# Crystals that contain copper selected by their Debye temperature

One by one, 14 crystals that contain copper are calculated with PBEsol in SIESTA, with the goal of finding a Debye temperature of 372.45 K within 10.00 K.

Each candidate's mean atomic mass, known beforehand, appears in the table below.

```
candidate           mean atomic mass (u)
CuRh3 (Pmmm)                       93.07
Al2Cu (I4/mcm)                     39.17
GaTlCu2S4 (I-42m)                  66.18
AlCdCuHgSe4 (I-4)                  89.93
Al3Cu (Cu3Au type)                 36.12
CuAg2Rh (Cmmm)                     95.55
Al3CuP2Se2 (P-4m2)                 45.55
NiCu6Pt (P4/mmm)                   79.38
AlCuAg (Imm2)                      66.13
TiCoCu2 (Pmmm)                     58.47
CuPd3 (Pmmm)                       95.70
Zr2CoCu (Pm)                       76.23
CaCuSi (P-62m)                     43.90
NbCu3Te3Se (R3m)                   93.16
```

Among crystals that contain copper, a higher mean atomic mass has mostly gone together with a lower Debye temperature in earlier results, and the search makes use of this. Starting with CuAg2Rh, we obtain a Debye temperature of 311.98 K. This is too low, so a crystal with a lower mean atomic mass is chosen next: NiCu6Pt, with a mean atomic mass of 79.38 u. It gives 353.12 K. A straight line through the last two results puts the target at a mean atomic mass of about 71.78 u. Among the remaining candidates, Zr2CoCu comes nearest, at 76.23 u, and it gives 250.49 K. Against the guiding tendency, Zr2CoCu ends up further from the target, a reminder that the mean atomic mass is not all that counts. We carry on. Since the value is too low, we move to a crystal with a lower mean atomic mass, namely Al3CuP2Se2 at 45.55 u. Its result is 369.53 K. Since this result falls within the tolerance, this is the crystal that was sought, found after four runs.